Which of 16 crystals that contain tantalum has an elastic constant C44 of 133.1 GPa, to within 5.0 GPa? To find out, the elastic constant C44 is calculated for one candidate at a time with MACE-MPA-0+D3(BJ) in MACE 0.3.16.

The volume per atom of every candidate is known from earlier calculations and is listed here.

| candidate | structure | volume per atom (Å³) |
|---|---|---|
| LaTaGe2O8 | I-4m2 | 12.79 |
| Ba2TaGaN4 | P4mm | 16.34 |
| NaTaO3 | R-3 | 12.96 |
| Na2TaNbO6 | Fm-3m | 12.57 |
| NaLiTaNbSe6 | R3 | 22.55 |
| Li2TaPO6 | R-3 | 9.01 |
| BaTaSbO6 | F-43m | 14.25 |
| Li2TaNbO6 | R-3 | 10.78 |
| NaLiTa2O6 | Fm-3m | 12.37 |
| LaTaSi2O8 | I-4m2 | 11.91 |
| Ba2TaBiO6 | Fm-3m | 16.22 |
| Ca2TaGaN4 | P4mm | 13.76 |
| LaTaSn2O6 | R-3 | 15.52 |
| Li2TaAsO6 | R-3 | 9.78 |
| Li2TaSbO6 | R3 | 11.18 |
| TaNbTl2O6 | P4/mmm | 13.55 |

For crystals that contain tantalum, past results indicate that the volume per atom and the elastic constant C44 tend to move in opposite directions. A larger volume per atom therefore points to a lower elastic constant C44, which informs the next choice.

Beginning with Ca2TaGaN4, we obtain an elastic constant C44 of 38.1 GPa. That is too low, so the next candidate should have a smaller volume per atom: Li2TaPO6, with 9.01 Å³. It gives 149.3 GPa. Joining the last two results with a straight line gives a volume per atom of about 9.70 Å³ for the target, and among the remaining crystals Li2TaAsO6 (9.78 Å³) lies nearest. Its result is 134.2 GPa. That settles it: this is the crystal that meets the target of 133.1 GPa.